This section searches 13 crystals that contain arsenic for one with a minimum direct gap of 4.808 eV to within 0.090 eV, calculating the minimum direct gap of each candidate in turn with LDA in GPAW 26.7.0. The calculations used structures previously relaxed with PBE+D3(BJ). Each candidate is listed with its mean atomic mass, which is already known.

```json
[
  {"candidate": "AlB3As4 (P-6m2)", "mean atomic mass (u)": 44.89},
  {"candidate": "AsPTeSe2 (Cm)", "mean atomic mass (u)": 78.29},
  {"candidate": "GePbAsP (R3m)", "mean atomic mass (u)": 96.43},
  {"candidate": "BiAsTeSe2 (R3m)", "mean atomic mass (u)": 113.89},
  {"candidate": "CuAsCl4 (C2/m)", "mean atomic mass (u)": 46.71},
  {"candidate": "AlB3As4 (Imm2)", "mean atomic mass (u)": 44.89},
  {"candidate": "Bi3AsSe6 (Cm)", "mean atomic mass (u)": 117.57},
  {"candidate": "CuAsBr4 (C2/m)", "mean atomic mass (u)": 76.35},
  {"candidate": "Si3As2O9 (P6_3/m)", "mean atomic mass (u)": 27.01},
  {"candidate": "AlSb2AsP2 (Cm)", "mean atomic mass (u)": 67.90},
  {"candidate": "SiPbAsP (R3m)", "mean atomic mass (u)": 85.30},
  {"candidate": "NbAsO4 (Pmn2_1)", "mean atomic mass (u)": 38.64},
  {"candidate": "As4P3Br3 (Cm)", "mean atomic mass (u)": 63.23}
]
```

For crystals that contain arsenic, earlier results indicate that the minimum direct gap is mostly smaller when the mean atomic mass is higher. This is used to select candidates. The first candidate is AlSb2AsP2. Its minimum direct gap comes out as 0.450 eV. The result is too low. Si3As2O9, with a lower mean atomic mass of 27.01 u, follows and gives 4.802 eV. This is within the tolerance of the target, so this crystal is the one sought.